# Selection of a crystal with a given mean nearest-neighbour distance from crystals of space group I4/mmm

Among 13 crystals of space group I4/mmm, a crystal with a mean nearest-neighbour distance of 2.13 Å (tolerance 0.04 Å) is sought. Candidates are calculated one after the other with LDA using SIESTA.

Each candidate is listed with its mean atomic mass, which is known beforehand.

| candidate | mean atomic mass (u) |
|---|---|
| Ca2NbO4 | 34 |
| In | 115 |
| Sn4PbTe5 | 132 |
| P | 31 |
| TiAl3 | 32 |
| Ru2MoSi6 | 52 |
| CaPd2Si2 | 62 |
| K2MgF4 | 25 |
| NbGa3 | 76 |
| Hf3TiH8 | 49 |
| Pt3W | 192 |
| Ge3TeS2 | 68 |
| Bi2SeO2 | 106 |

For crystals of space group I4/mmm, a larger mean nearest-neighbour distance has mostly been found together with a higher mean atomic mass in earlier results, and candidates are chosen on this basis.

Starting with Ge3TeS2, the result is 2.66 Å. Too high a value calls for a lower mean atomic mass, and K2MgF4, with 25 u, is calculated next, yielding 2.12 Å. The target, 2.13 Å, is met by this crystal, which is therefore the one sought.